# Finding the strain along [110] under uniaxial stress that gives SrAg2S2 (I4_1/amd) a desired transverse strain

At which strain along [110] under uniaxial stress does the transverse strain of SrAg2S2 (I4_1/amd) come to −0.303 %, within a tolerance of 0.060 %? To answer this, a series of PBEsol calculations was run in CP2K. Calculations are available only at -2, -1, +1 and +2 %, so the answer can be given only in terms of these settings.

The first run, at −1 %, gives 0.318 %. The present value is too high. Given that a crystal that is stretched in one direction usually shrinks across it, the appropriate step is towards +2 %, and the run at that setting returned −0.634 %. Drawing a straight line through the two most recent runs places the target at roughly +1.0 %, so the next run is made at the nearest available setting, +1 %, and gives −0.322 %. This falls within the tolerance around the target of −0.303 %, so the search closes after three runs.

The complete sequence of runs set out above is given in the table below, from the first calculation to the last.

\begin{tabular}{lr}
\hline
strain (\%) & transverse strain (\%) \\
\hline
-1 & 0.318 \\
2 & -0.634 \\
1 & -0.322 \\
\hline
\end{tabular}